The goal is a minimum direct gap of 1.081 eV, to within 0.040 eV, among 10 crystals of space group C2/m. Candidates are calculated one after another with rev-vdW-DF2 in CP2K. Earlier calculations give the following mean nearest-neighbour distances for the candidates.

| candidate | mean nearest-neighbour distance (Å) |
|---|---|
| GeSn3O4 | 2.098 |
| AlPN2 | 1.725 |
| Nb2Sn3S10 | 2.490 |
| NbS2Cl2 | 2.348 |
| GaAuCl4 | 2.450 |
| SiGe4SnN8 | 1.954 |
| Ge6Te2SeS3 | 2.723 |
| ZrHf3S8 | 2.537 |
| ZrSiGe4N8 | 1.943 |
| PtSnSe3S | 2.533 |

The mean nearest-neighbour distance serves as a guide here, since earlier results for crystals of space group C2/m show that a larger mean nearest-neighbour distance mostly comes with a smaller minimum direct gap.

The first candidate is AlPN2, with a minimum direct gap of 1.492 eV. Too high, so next comes a crystal with a larger mean nearest-neighbour distance: SiGe4SnN8, at 1.954 Å. It gives 1.103 eV. The crystal fits the target 1.081 eV. The search is finished.